Which value of the pressure brings Cs2LiSbI6 (Fm-3m) to the wanted density

To see where the density of Cs2LiSbI6 (Fm-3m) comes to 5.50 g/cm³ within 0.09 g/cm³, I varied the pressure and calculated each case with PBEsol in VASP. Of all the settings, only 0, 1.5, 3 and 6 GPa are open to me for runs.

I began with 0 GPa, which gave 4.68 g/cm³. The value so far was too low. Since pressure raises the density, I knew which side to go to, and the next run at 1.5 GPa gave 5.05 g/cm³. A linear estimate from the two latest runs gives about 3.3 GPa. The nearest available setting is 3 GPa, and there the result was 5.34 g/cm³. Still not far enough, so I pushed on to 6 GPa, which gave 5.78 g/cm³. I could not find a setting within the tolerance. The target, 5.50 g/cm³, lies between what I got for 3 GPa and for 6 GPa, which are next to each other in the list. 3 GPa is closer, with 5.34 g/cm³, and linear interpolation suggests the target would be reached near 4.1 GPa.

Here is the full list of runs, in the order I ran them.

| pressure (GPa) | density (g/cm³) |
|---|---|
| 0 | 4.68 |
| 1.5 | 5.05 |
| 3 | 5.34 |
| 6 | 5.78 |